Matching of a target ionisation energy within a set of films that contain gallium

An ionisation energy of 5.74 eV, within 0.07 eV, is sought among 14 films that contain gallium. For this purpose, the candidates are calculated individually with the unnamed plane-wave code at the r2SCAN level. Structural relaxation was carried out with PBEsol before the calculations reported here.

Values of band gap from earlier calculations are given below for all candidates.

| candidate | crystal structure | film | band gap (eV) |
|---|---|---|---|
| ZnGa2S4(101) | I-42m | 9.3 Å | 2.5 |
| AlGaIn2Sb4(11-20) | P3m1 | 11.2 Å | 1.1 |
| GaInAsP(010) | Cm | 10.2 Å | 1.2 |
| Al2GaInP4(11-20) | R3m | 5.9 Å | 0.8 |
| GaInAs2(11-20) | R3m | 6.2 Å | 0.5 |
| GaAlAs2(11-20) | R3m | 18.0 Å | 1.2 |
| AlGa2BAs4(11-20) | P3m1 | 5.8 Å | 0.4 |
| Ga4SbAsP2(11-20) | R3m | 6.0 Å | 0.4 |
| Ga3In2As5(100) | I-4m2 | 8.2 Å | 1.2 |
| ScGaO3(11-20) | R3c | 5.2 Å | 3.5 |
| Ga2SbAs(11-20) | R3m | 6.3 Å | 0.3 |
| Ga4BN5(10-10) | – | 14 Å, B at the surface | 2.3 |
| GaInO3(100) | – | 13 Å, In at the surface | 2.5 |
| Ga3AlN4(010) | Cm | 4.7 Å | 1.9 |

Candidates were chosen with reference to earlier results for films that contain gallium, which show that a larger band gap mostly goes with a higher ionisation energy.

1. The calculation for GaAlAs2(11-20), chosen as the first candidate, gives 5.38 eV.
2. Since the value is too low, the search moves to a larger band gap. For Ga3AlN4(010), with 1.9 eV, 5.75 eV is obtained.

As this value lies within the tolerance of the target, the search among the crystals was concluded with this candidate.